The share of Cd replaced by Mg needed for a chosen density in CdO (wurtzite)

For CdO (wurtzite), which share of Cd replaced by Mg brings the density to 5.72 g/cm³, within 0.10 g/cm³? We calculate it with AM05, using SIESTA 5.4.2. The settings we can actually compute are 0, 25, 50 and 75 %, and no others.

Run one, at 75 %: 3.90 g/cm³.

The first run used a setting at the end of the range. Its result was too low. Only settings on one side remain. The next run uses 50 %. It gives 4.88 g/cm³.

Fit a straight line to the last two results and the target lands at roughly 29 %. At 25 %, the nearest setting, we get 5.72 g/cm³.

This is close enough to 5.72 g/cm³, within the tolerance. The search ends after three runs.